**Which biaxial strain in the (10-10) plane gives Mg2TiSiO6 (R3) the strain normal to the plane I want**

The question here is which biaxial strain in the (10-10) plane gives Mg2TiSiO6 (R3) a strain normal to the plane of -0.5 %, within 0.1 %. I calculated it with r2SCAN in VASP 6.6.1. Runs are possible at -1.6, -0.8, +0.8 and +1.6 % and at no other settings.

At -1.6 % the result is 1.1 %. The result so far is too high. Since a crystal that is stretched in a plane usually gets thinner across it, I moved to -0.8 %, which gives 0.5 %. From a linear estimate over the last two runs, the target should be near +0.53 %. The nearest setting I can use is +0.8 %: -0.5 %. That is within the tolerance, so the search ends here.